The task is to find the share of Sc replaced by Y at which the lattice parameter a of ScAlInN3 (P3m1) reaches 3.1359 Å, within 0.0060 Å. We answer this with PBEsol calculations in the unnamed plane-wave code. The workflow can run calculations only at 0, 25, 50, 75 and 100 %.

A first run at 50 % yields 3.1782 Å. Since the result is too high and a single point says nothing about the direction, we add a run at 100 %, which gives 3.2324 Å.

Drawing a straight line through the last two results, we expect the target near 11 %. We run the closest available setting, 0 %, and get 3.1200 Å. The linear estimate from the last two runs is about 14 %, so the next run is at 25 %, the nearest available setting. It gives 3.1505 Å. The target of 3.1359 Å lies between the results for 0 % and 25 %, which are neighbouring settings, but neither result is within the tolerance. The closer of the two is 25 %, with 3.1505 Å. A straight line between the two results reaches the target at about 13 %.